Finding the strain along [11-20] under uniaxial stress that gives HfTe2 (CdI2 type) a target Fermi velocity

I wanted to find the strain along [11-20] under uniaxial stress at which the Fermi velocity of HfTe2 (CdI2 type) reaches 3.443 ×10⁵ m/s, within 0.030 ×10⁵ m/s, using OFR2 calculations in VASP. Structural relaxation was done separately, with r2SCAN+D3(BJ), before these runs. In this setup, runs are possible only at -1.6, -0.8, 0, +0.8 and +1.6 %.

The first run, at 0 %, gave 3.673 ×10⁵ m/s.

With the value too high and only one run done, I chose +1.6 % as a probe. It gave 3.461 ×10⁵ m/s. The result lies within the tolerance of the target, so no further runs are needed.